We seek the biaxial strain in the (0001) plane for which the calculated volume per atom of MoTe2 (P6_3/mmc) equals 25.77 Å³ within 0.06 Å³. All runs use r2SCAN+rVV10 in VASP 6.6.1. Calculations are available only at the following settings: -3, -2, -1 and 0 %.

The search starts at −2 %. The result there is 25.03 Å³. The current value is too low, and stretching a crystal usually gives it more volume. Accordingly, 0 % is chosen next. It gives 25.79 Å³. This meets the target of 25.77 Å³ within the tolerance. The search is complete. If the runs are interpolated, the setting that gives exactly 25.77 Å³ is about −0.05 %.